Which of 12 crystals of space group C2/m reaches a volume per atom of 9.70 Å³, within 0.50 Å³? SevenNet-l3i5 calculations in SevenNet test one candidate at a time.

The table gives the known mean atomic mass for every candidate.

```
candidate	mean atomic mass (u)
Sr2RuSnO6	49
Ba2CaB2O6	39
ScAlN2	25
Mg4ZrHfO8	35
Ga6FeMo	71
Ta3WC4	97
Sc5Al2Sb7	81
Ni3Bi4	145
RbSrFe4As4	70
Ag3Au5Sn8	141
Rb8NbGaO8	54
LuZrAu4	176
```

Among crystals of space group C2/m, those whose mean atomic mass is higher have mostly shown a larger volume per atom in earlier results. The search uses this as a guide.

Ta3WC4 comes first. Its volume per atom is 11.12 Å³. To come down, the next choice is Sc5Al2Sb7, whose mean atomic mass of 81 u is lower. It gives 25.32 Å³. Moving away from the target, Sc5Al2Sb7 shows that mean atomic mass is not the only factor. The search goes on. To come down, the next choice is ScAlN2, whose mean atomic mass of 25 u is lower. It gives 10.03 Å³. This is the crystal that was wanted, and the search ends.